At which biaxial strain in the (0001) plane does the density of states near the Fermi level of V3BiSb (R-3m) come to 0.99 states/eV per atom, within 0.01 states/eV per atom? Calculations with r2SCAN in VASP answer this. Calculations can be carried out for -0.5, 0, +0.5 and +1 % only, and at no other setting.

A first calculation at +1 % returns 1.02 states/eV per atom. First run at an extreme setting: value too high. Remaining settings are all on one side. Next run: +0.5 %, result 0.99 states/eV per atom. This satisfies the tolerance, so no further runs are needed. Total: two runs.